Which strain along [0001] under uniaxial stress gives Ru4Si3Ge (R3) the wanted transverse strain

I looked for the strain along [0001] under uniaxial stress that gives Ru4Si3Ge (R3) a transverse strain of -0.52 %, allowing 0.06 % either way. The calculations use r2SCAN in GPAW 26.7.0. The available runs cover -2.4, -1.2, +1.2 and +2.4 % and nothing in between.

My first calculation is at -1.2 %. It gives 0.29 %. With the value too high, I used what is known from physics: a crystal that is stretched in one direction usually shrinks across it. That pointed me to +1.2 %, and the run gave -0.28 %. A linear estimate gives about +2.2 %. The nearest available setting is +2.4 %, and there the value is -0.54 %. That is within the tolerance, so I ended the search here after three runs.

For reference, here are all the runs from this entry, in the order they were made.

<table>
<tr><th>strain (%)</th><th>transverse strain (%)</th></tr>
<tr><td>-1.2</td><td>0.29</td></tr>
<tr><td>1.2</td><td>-0.28</td></tr>
<tr><td>2.4</td><td>-0.54</td></tr>
</table>